At what biaxial strain in the (001) plane would the minimum direct gap of Pb5Te4S (I4/mmm) reach 0.43 eV, within 0.01 eV? Calculations with PBE in Quantum ESPRESSO were used to find out. Only a fixed set of settings was available for the simulations: -1.5, -0.75, 0, +0.75 and +1.5 %.

Starting at -1.5 %, the calculation returned 0.37 eV. Since the first run, at one end of the settings, had landed too low, the remaining candidates all lay on one side of it. The calculation at 0 % followed and returned 0.48 eV. According to a linear estimate from the last two points, the target lay at about -0.68 %. The run at -0.75 %, the nearest setting, gave 0.43 eV. This result fell within the tolerance, so no further runs were needed. In all, the search took three runs.